Which of the 12 crystals that contain aluminium has a band gap of 4.53 eV? A result within 0.20 eV is accepted, and the band gap is obtained for each candidate separately from r2SCAN0 calculations in VASP 6.6.1. Before the values were computed, the structures were relaxed with PBEsol. Values of mean atomic mass, already available for all candidates, are listed here.

| candidate | structure | mean atomic mass (u) |
|---|---|---|
| YSc2AlO6 | P-6m2 | 30.2 |
| InAlSb2 | P3m1 | 96.3 |
| AlInBiAs | Pmm2 | 106.4 |
| AlInP2 | P-4m2 | 50.9 |
| LaAlO3 | R-3c | 42.8 |
| AlIn4BN6 | P3m1 | 48.4 |
| AlBSb2 | P-4m2 | 70.3 |
| Sc2AlBiO6 | P-6m2 | 42.2 |
| LaAl2InO6 | R32 | 40.4 |
| AlInSbAs | Ima2 | 84.6 |
| LiAlO2 | Pna2_1 | 16.5 |
| Al2InN3 | P-3m1 | 35.1 |

Earlier results for crystals that contain aluminium show that those with a higher mean atomic mass mostly have a smaller band gap. This is used to guide the choice of the next candidate. The first candidate chosen is InAlSb2. Its band gap is calculated as 2.10 eV. The value lies below the target. A candidate with a lower mean atomic mass is therefore needed, and AlBSb2, with 70.3 u, is calculated, giving 1.34 eV. For AlBSb2, the value departs from the target instead of approaching it, which shows that the mean atomic mass is not the only factor. The search goes on. A value below the target calls for a crystal with a lower mean atomic mass. The choice falls on Al2InN3 (35.1 u), which yields 5.05 eV. If the last two results are joined by a straight line, the target corresponds to a mean atomic mass of roughly 40.0 u. Among those not yet calculated, LaAl2InO6 (40.4 u) is nearest, and the result is 4.61 eV. The search is concluded here, as this crystal gives the required value.